There are 15 crystals that contain gallium to choose from, and the aim is an effective electron mass of 0.209 mₑ, within 0.010 mₑ. Each candidate's effective electron mass is computed separately at the AM05 level in SIESTA. The table below lists the band gap of each candidate, taken from calculations carried out previously.

| candidate | structure | band gap (eV) |
|---|---|---|
| Ga2BN3 | R3 | 2.61 |
| GaBSbP | P3m1 | 0.71 |
| GaInO3 | R3c | 1.47 |
| Sc2AlGa3N6 | Cm | 2.44 |
| AlGaTeS2 | Imm2 | 1.94 |
| AlGaAu2S4 | I-4 | 0.54 |
| Al2GaBN4 | I-42m | 2.99 |
| Ga5AsP4 | R3m | 1.30 |
| GaInTeS2 | Cc | 1.63 |
| YGaN2 | P3m1 | 1.40 |
| Al5GaSb2As4 | P1 | 1.05 |
| GaBN2 | P3m1 | 3.40 |
| Na2AlGaS4 | I-4 | 3.17 |
| ScAlGa3InN6 | Cm | 1.73 |
| AlGa2As3 | Cm | 0.68 |

The choice is guided by earlier results for crystals that contain gallium, in which the effective electron mass is mostly larger where the band gap is larger. First in line is Al2GaBN4, with a calculated effective electron mass of 0.380 mₑ. To lower the result, a candidate with a smaller band gap is needed, and GaInTeS2 (1.63 eV) is calculated next, giving 0.245 mₑ. Of the candidates not yet calculated, Ga5AsP4, with a band gap of 1.30 eV, lies nearest to the linear estimate of 1.27 eV. It gives 0.190 mₑ. Joining the last two results by a straight line suggests a band gap near 1.41 eV. Among those left, YGaN2 (1.40 eV) is the nearest and gives 0.209 mₑ. As the value lies within the tolerance of the target, this crystal is the one sought, found after four runs.